Matching a target mean nearest-neighbour distance in SrIn2As2 (P6_3/mmc) through the strain along [11-20] under uniaxial stress

Which strain along [11-20] under uniaxial stress brings the mean nearest-neighbour distance of SrIn2As2 (P6_3/mmc) to 2.8131 Å, give or take 0.0020 Å? The calculations below, done with MACE-MPA-0 in MACE, settle it. Keep in mind that calculations could only be done for -3.6, -2.4, -1.2 and 0 %.

Starting at -1.2 %, the result is 2.8275 Å.

Given that stretching a crystal usually moves its atoms apart and that the result is too high, -2.4 % is next. That run returned 2.8183 Å.

Drawing a straight line through the last two points puts the target near -3.1 %. At -3.6 %, the closest setting available, the result is 2.8097 Å.

Neither -3.6 % nor -2.4 % gets within tolerance, although 2.8131 Å lies between their results and no setting sits between them. Best of the two is -3.6 % with 2.8097 Å. Linear interpolation suggests the target corresponds to about -3.1 %.